Which strain along [001] under uniaxial stress gives AlFe3C (Pm-3m) a volume per atom of 10.207 Å³? We accept any result within 0.010 Å³. To find out, we run PBEsol calculations in VASP. Keep in mind that only a few settings are available. They are -0.75, 0, +0.75 and +1.5 %.

We begin at 0 %. The first run gives 10.235 Å³. The current value is too high. Here the physics helps, since stretching a crystal usually gives it more volume. The next setting is therefore -0.75 %. It gives 10.186 Å³. The search ends without a match. The target is 10.207 Å³. It lies between the results for -0.75 % and 0 %, which are neighbouring settings. Neither result is within the tolerance. -0.75 % comes closest, with 10.186 Å³. By linear interpolation, the target would be reached at about -0.43 %.